Suppose we need the volume per atom of PdPtSi2 (P2_1/m) to be 14.58 Å³, within 0.02 Å³. Calculations with PBEsol in VASP 6.6.1 tell us which biaxial strain in the (001) plane achieves this. Calculations are available only at the following settings: -3, -2, -1 and 0 %.

At 0 %, the first run gives 14.73 Å³. The value so far is too high. Since stretching a crystal usually gives it more volume, the next setting to try is -2 %, which gives 14.43 Å³.

Following a straight line through the previous two results leads to about -1.0 %, so the next run is at -1 %. It gives 14.58 Å³. The result lies within the tolerance of the target value, so no further runs are needed.

Each run mentioned above appears in the table that follows, listed in the sequence in which it was made.

| strain (%) | volume per atom (Å³) |
|---|---|
| 0 | 14.73 |
| -2 | 14.43 |
| -1 | 14.58 |